Tuning the mean nearest-neighbour distance of InSb (wurtzite) by shear strain between [11-20] and [0001]

For InSb (wurtzite), the shear strain between [11-20] and [0001] is sought that gives a mean nearest-neighbour distance of 2.825 Å to within 0.001 Å. Each setting is evaluated with HSE06 in VASP. Calculations are available only at 0, +1.12, +2.25 and +3.38 %, so the question can be answered only for these settings.

A first calculation is made at 0 % and gives 2.831 Å.

Because the opening run at the extreme end of the range already produced a value above the target, the search could move in one direction only. At +2.25 % the result was 2.825 Å. With this value inside the tolerance, no further runs are needed.